Here the task was to find, among 13 crystals of space group Imm2 that contain sulfur, a crystal with a band gap of 2.991 eV (tolerance 0.100 eV). We worked through them one by one with HSE06 calculations in VASP 6.6.1. All the crystal structures had been relaxed beforehand with r2SCAN, and those were the structures the calculations used.

This was the mean atomic mass we already knew for each candidate:

```
candidate    mean atomic mass (u)
In2GeTe2S2                   88.8
ZnCd2SeS2                    72.2
GeBi2Te2S2                  115.7
CdHg4S5                     107.5
In2SeS2                      74.5
In2Se2S                      83.9
Mn2CdSe2S                    68.7
MgCd2SeS2                    65.4
Lu4Cu4Se7S                   96.2
Zn5TeSeS3                    63.0
Mg2CdSe2S                    58.5
Zn3SeS2                      56.5
In4Cu4Se5S3                  75.3
```

Earlier work on crystals of space group Imm2 that contain sulfur had shown that a higher mean atomic mass mostly meant a smaller band gap, so we chose accordingly.

1. The search began with Lu4Cu4Se7S, at 2.352 eV.
2. To bring the value up, the next pick had a lower mean atomic mass. It was In2Se2S, whose mean atomic mass was 83.9 u, and the result was 1.788 eV.
3. In2Se2S broke the rule of thumb and moved away from the target, so more than mean atomic mass was at play. The search went on. With the result below the target, we chose Zn5TeSeS3, which had a lower mean atomic mass at 63.0 u, and got 2.118 eV.
4. The value was too low. Next came Zn3SeS2, a crystal with a lower mean atomic mass (56.5 u), and it gave 2.964 eV.

This was the crystal we wanted, so we stopped there.